### The shear modulus of crystals with the rock-salt structure: locating a crystal with a wanted value

The task is to find which of 13 crystals with the rock-salt structure has a shear modulus of 41.83 GPa, within 6.00 GPa. For this, the shear modulus of one candidate after another is calculated with PET-OMAD-S, using UPET. For each candidate, the mean nearest-neighbour distance has been calculated before. The values are as follows.

| candidate | mean nearest-neighbour distance (Å) |
|---|---|
| YS | 2.729 |
| InP | 2.731 |
| LiCl | 2.532 |
| TiN | 2.101 |
| VC | 2.058 |
| KBr | 3.275 |
| RbCl | 3.272 |
| LiBr | 2.705 |
| LiI | 2.949 |
| AgBr | 2.838 |
| GeTe | 2.949 |
| LuS | 2.657 |
| MgTe | 2.952 |

From earlier results it is known that, for crystals with the rock-salt structure, the shear modulus is mostly lower when the mean nearest-neighbour distance is larger. This rule, which is limited to crystals with the rock-salt structure, is followed here.

The search is started with RbCl. Its shear modulus comes out as 8.41 GPa.

This result is too low, so a crystal with a smaller mean nearest-neighbour distance is chosen next: LiI, whose mean nearest-neighbour distance is 2.949 Å. It gives 14.98 GPa.

The value is too low. The next candidate is therefore InP, whose mean nearest-neighbour distance of 2.731 Å is smaller, and 37.85 GPa is found for it.

Since the result is close enough to the target, 41.83 GPa, this crystal is taken as the answer.